For ZrB2 (P6/mmm), I searched for the share of Zr replaced by Nb that gives a mean nearest-neighbour distance of 2.0082 Å within 0.0030 Å, using calculations with PET-MAD-S 1.6 in UPET 0.3.1. Runs were possible only at 0, 25, 50, 75 and 100 %, so I had to choose from these values.

For a starting point I chose 75 %. This gave 2.0168 Å.

Since the result was too high and a single run did not show the direction, I ran a second calculation at 25 %, which gave 2.0452 Å.

From a linear estimate based on the last two runs, the target should be at about 90 %. I ran the closest available setting, 100 %, and got 2.0090 Å.

Since this lies within the tolerance, I took it as the final result and stopped.